At which share of Ga replaced by Al does the formation energy of Ga6As3P2N (Cm) come to -0.55 eV/atom, within 0.01 eV/atom? We answer this with r2SCAN calculations in VASP 6.6.1. The settings we can compute are limited to 0, 16.7, 66.7, 83.3 and 100 %.

At 16.7 %, the first run gives -0.44 eV/atom. Too high so far. Since one run gives no direction, we add a run at 83.3 % and get -0.59 eV/atom. Drawing a straight line through the last two results puts the target at about 66 %. We run at 66.7 %, the closest setting available, and get -0.56 eV/atom. This is close enough to the target of -0.55 eV/atom, and the search ends after three runs.